The task is to find the biaxial strain in the (001) plane that brings the volume per atom of CoCu2SiS4 (I-42m) to 17.08 Å³, within 0.01 Å³. Each run is a calculation with PBEsol in SIESTA. Only the settings -0.8, 0, +0.8 and +1.6 % are available for the calculations.

Start with a run at +1.6 %. This gives 17.17 Å³. We have a value that is too high. It is known that stretching a crystal usually gives it more volume. That points the search toward +0.8 %. With +0.8 % we obtain 17.08 Å³. This is within the tolerance. The search ends here.